Among 9 films that contain silicon, a crystal with a work function of 4.16 eV, within 0.04 eV, is sought. Candidates are calculated one after another with r2SCAN+SOC, using the unnamed code. The following table gives, for each candidate, the mean nearest-neighbour distance taken from earlier calculations.

```
candidate	crystal structure	film	mean nearest-neighbour distance (Å)
YCu2Si2(100)	I4/mmm	7.9 Å	2.4587
TiReSi(10-10)	–	8 Å, Re at the surface	2.4799
PdPtSi2(010)	Pmc2_1	18.0 Å	2.4036
Zr2WSi2(100)	P4/mbm	6.7 Å	2.5878
Ti2ReMoSi2(10-10)	–	8 Å, Mo at the surface	2.4814
Ti2CoReSi2(10-10)	–	8 Å, Co at the surface	2.4050
TiRu2Si(110)	Heusler	14.7 Å	2.5452
Si6GeC(11-20)	R3m	5.5 Å	2.1628
BaSi2(10-11)	P6/mmm	8.7 Å	2.7226
```

Earlier results show a trend for films that contain silicon: those with a larger mean nearest-neighbour distance mostly have a smaller work function. Candidates are chosen with this in mind.

The search starts with Ti2CoReSi2(10-10), for which the calculation gives 4.23 eV. Because the result lies above the target, the choice falls on a crystal with a larger mean nearest-neighbour distance, namely YCu2Si2(100) (2.4587 Å). The calculated value is 4.18 eV. The result matches the target of 4.16 eV within the tolerance, so this crystal is the one sought, found after two runs.